Calculations at the GFN1-xTB level in tblite 0.8.0 were used to locate the biaxial strain in the (001) plane at which Al3Ga3As5N (Pmm2) attains a volume per atom of 20.84 Å³, to within 0.03 Å³. Runs can be carried out only at -1.6, -0.8, 0, +0.8 and +1.6 %, with no intermediate settings.

A first calculation at −0.8 % gives a value of 20.55 Å³.

So far the value is too low. It is known that stretching a crystal usually gives it more volume, and the search therefore continues with +0.8 %, for which we obtain 20.83 Å³.

With 20.83 Å³ at +0.8 %, the target of 20.84 Å³ is reached after two runs.